Among 12 films that contain cobalt, I look for one with a maximum atomic spin moment of 1.53 μB, allowing 0.10 μB either way. Each candidate is calculated separately with r2SCAN in VASP 6.6.1. The geometries were fixed in advance by a relaxation with PBE, and these calculations used them as they were. The table shows the density of states near the Fermi level of the candidates, taken from earlier calculations.

| candidate | crystal structure | film | DOS within 0.2 eV of the Fermi level (states/eV per atom) |
|---|---|---|---|
| MnCoPd2(110) | Pmmm | 8.9 Å | 0.5 |
| CoAg(10-10) | R-3m | 6.3 Å | 0.6 |
| Al2CoPt(110) | P4/mmm | 8.5 Å | 0.3 |
| FeCoNi2(110) | Pmm2 | 4.1 Å | 0.8 |
| Co2Pd(11-20) | CdI2 type | 6.6 Å | 0.8 |
| CoAuSe4(010) | P2_1/c | 12.0 Å | 0.4 |
| Co3Cu2(001) | Immm | 19.0 Å | 0.8 |
| Co3Ag(100) | I4/mmm | 5.5 Å | 0.8 |
| MnCo3(110) | Pmmm | 6.1 Å | 0.8 |
| CoMoSi(110) | half-Heusler | 3.9 Å | 0.5 |
| SrCo2As2(101) | I4/mmm | 3.8 Å | 0.6 |
| CoNiCu(010) | Imm2 | 7.2 Å | 0.8 |

For films that contain cobalt, earlier results suggest that the maximum atomic spin moment is mostly larger where the density of states near the Fermi level is higher. I let this guide the search.

I start with CoNiCu(010), whose maximum atomic spin moment comes out as 2.04 μB. Since the value is too high, I choose a crystal with a lower density of states near the Fermi level, namely CoAg(10-10) at 0.6 states/eV per atom. Its result is 2.03 μB. Too high, so the next candidate should have a lower density of states near the Fermi level. I pick MnCoPd2(110), with 0.5 states/eV per atom, which gives 4.23 μB. The result for MnCoPd2(110) moved away from the target, against the rule of thumb, so the density of states near the Fermi level is not all that counts. I carry on with the search. To bring the value down, I go to a crystal with a lower density of states near the Fermi level: Al2CoPt(110) (0.3 states/eV per atom). It gives 1.15 μB. Too low, so the next candidate should have a higher density of states near the Fermi level. I pick CoAuSe4(010), with 0.4 states/eV per atom, which gives 1.51 μB. This crystal meets the requirement, so no further candidates need to be checked.